Calculations with PBE+D3(BJ) in GPAW 26.7.0, done one candidate at a time, are used to find which of 12 crystals of space group Cm that contain sulfur has a formation energy of -0.6957 eV/atom within 0.0300 eV/atom.

Earlier calculations give the volume per atom of each candidate, as listed below.

\begin{tabular}{lr}
\hline
candidate & volume per atom (Å³) \\
\hline
Hf3SeS5 & 22.1 \\
W3MoSe2S6 & 18.0 \\
Bi6Te4Se3S2 & 29.8 \\
WMoSeS3 & 17.9 \\
Al6Se5S & 24.1 \\
Ti2TeSe2S & 21.3 \\
Ga2In4Se5S & 27.0 \\
Bi3SbTe3SeS2 & 29.6 \\
AlGaIn4Se3S3 & 23.4 \\
Ga6SeS5 & 22.3 \\
Ta2PdSe3S3 & 20.0 \\
Ga2In2Se3S & 25.9 \\
\hline
\end{tabular}

For crystals of space group Cm that contain sulfur, earlier results show that the formation energy is mostly higher where the volume per atom is larger. This rule guides which candidate comes next.

W3MoSe2S6 comes first. Its formation energy is -0.8801 eV/atom. The value is below the target. A candidate with a larger volume per atom, Ta2PdSe3S3 at 20.0 Å³, gives -0.8221 eV/atom. Linear estimate: a volume per atom near 24.4 Å³. The closest remaining candidate is Al6Se5S, at 24.1 Å³, with a result of -0.6938 eV/atom. With this result, the crystal sought has been found, and the search stops after three runs.